The task is to find, among 9 crystals with the rock-salt structure, a crystal with an elastic constant C44 of 47 GPa. The tolerance is 4 GPa. The calculations use r2SCAN+rVV10 in VASP, one candidate at a time.

Earlier calculations give the formation energy of each candidate. The table lists them.

| candidate | formation energy (eV/atom) |
|---|---|
| LiCl | −2.1178 |
| GeSe | −0.1732 |
| HfN | −2.0702 |
| SnSb | −0.0007 |
| TiAs | −0.9822 |
| ZrC | −1.0821 |
| ZrN | −2.0718 |
| PbSe | −0.6767 |
| CdS | −0.7713 |

Earlier results for crystals with the rock-salt structure help here. In them, formation energy and elastic constant C44 mostly move in opposite directions. The choice of candidate follows from this. The first candidate is CdS. Its elastic constant C44 comes out at 37 GPa. This is below the target. A lower formation energy should help. TiAs has a formation energy of −0.9822 eV/atom, and its result is 49 GPa. This is within the tolerance of the target. This crystal is the one we were looking for.